Using PBEsol in VASP, we go through 14 crystals that contain vanadium one by one, looking for a refractive index of 1.975 within 0.020. Below is the minimum direct gap of each candidate, as found in earlier calculations.

\begin{tabular}{lrr}
\hline
candidate & structure & minimum direct gap (eV) \\
\hline
BiVO4 & I4\_1/amd & 2.503 \\
MgV2O6 & C2/m & 2.675 \\
VInO4 & I4\_1/amd & 2.529 \\
ScVO4 & Cmcm & 2.998 \\
VIn2PO8 & Amm2 & 2.961 \\
YV2AlO8 & I-4 & 2.061 \\
V2Zn2O7 & C2/m & 2.112 \\
Sr3V2O8 & R-3m & 3.769 \\
TaVCdO6 & Cm & 2.131 \\
Li2VCuS4 & P-42m & 1.548 \\
Cs2SrV4O12 & P4/mmm & 2.583 \\
V2ZnO6 & C2 & 2.519 \\
VAlO4 & Cmcm & 3.115 \\
V2Cd2O7 & Fd-3m & 1.746 \\
\hline
\end{tabular}

Among crystals that contain vanadium, a larger minimum direct gap has mostly gone with a lower refractive index in earlier results. We use that to guide the choice.

1. To start, we calculate BiVO4 and get 2.413.
2. Being too high, this points towards a larger minimum direct gap. The candidate ScVO4, with a minimum direct gap of 2.998 eV, gives 2.123.
3. Following a straight line through the two latest results, we aim for a minimum direct gap of about 3.251 eV. That points to VAlO4 (3.115 eV), which gives 2.035.
4. The value lies above the target, and Sr3V2O8, whose minimum direct gap of 3.769 eV is larger, is tried next. The result is 1.979.

That matches the target of 1.975, and the search ends after four runs.